Which of these 11 films with (001) faces has an electron affinity of 4.62 eV, give or take 0.10 eV? We go through them one by one, computing the electron affinity with PBEsol in GPAW 26.7.0.

To start with, this is the band gap of each candidate from earlier calculations:

```
candidate     crystal structure                     film  band gap (eV)
CsAgCl2(001)               Cmcm                    5.5 Å           2.86
Y2HfO5(001)                Cmcm                   10.8 Å           3.18
CaF2(001)                  Pnma                   13.9 Å           6.56
Ba2ICl3(001)                  –    9 Å, I at the surface           4.24
KHgSe(001)                    –    7 Å, K at the surface           0.97
TaNO(001)                  C2/m                   19.2 Å           1.65
Ba2SnO4(001)                  –  13 Å, Ba at the surface           2.51
PbSe(001)             rock salt                    9.3 Å           0.65
TaAlO4(001)                   –   10 Å, O at the surface           2.98
ZnSnO3(001)                C2/m                   22.6 Å           1.70
PtSnS(001)                P2_13                    9.2 Å           0.53
```

So, going by earlier results for films with (001) faces, a larger band gap mostly means a smaller electron affinity, and that is how the candidate is chosen.

First up is KHgSe(001), which gives 2.34 eV. We're below the target, so we pick PtSnS(001), whose band gap of 0.53 eV is smaller. That gives 4.58 eV. So the search stops here, since this crystal is the one we were after, found after two runs.